## Target band gap of SnSeS (P3m1): search over number of layers

At which number of layers does the band gap of SnSeS (P3m1) reach 1.95 eV, within 0.03 eV? Calculations with PBE0@PBE in GPAW 26.7.0 answer this. Structures were relaxed beforehand with PBE+D3(BJ). Calculations can be run at 1, 2, 3 and 4 layers only.

A first run at 4 layers yields 1.76 eV.

Run one, at the limit of the range, gave too low a value, which leaves the settings on one side. Of these, 2 layers is next and yields 2.15 eV.

The target lies between the results at 2 layers and 4 layers, so 3 layers is next. It gives 1.97 eV.

The target is met at 3 layers with 1.97 eV, after three runs.